This section looks at the maximum zone-centre phonon frequency without LO shift of TiAl (P4/mmm). We look for the pressure where it equals 310.19 cm⁻¹, within 3.00 cm⁻¹. All runs use PET-OMat-S in UPET 0.3.1. Only the following settings are possible for the runs: 0, 2, 4, 6 and 8 GPa.

We begin with a run at 0 GPa. It gives 289.71 cm⁻¹.

The search started at one end of the range, and the result was too low. That leaves only the settings on one side. I chose 2 GPa for the next run. The result was 296.46 cm⁻¹.

From the last two runs, a straight line puts the target near 6.1 GPa. We use 6 GPa, which is nearest. This gives 327.62 cm⁻¹.

The last two runs give a linear estimate of about 3.8 GPa. The nearest available setting is 4 GPa. It gives 308.27 cm⁻¹.

That is close enough to the target of 310.19 cm⁻¹. The search stops here.

The table below lists all runs in the order they were made.

```
pressure (GPa)  max. phonon at Γ, no LO shift (cm⁻¹)
0                                             289.71
2                                             296.46
6                                             327.62
4                                             308.27
```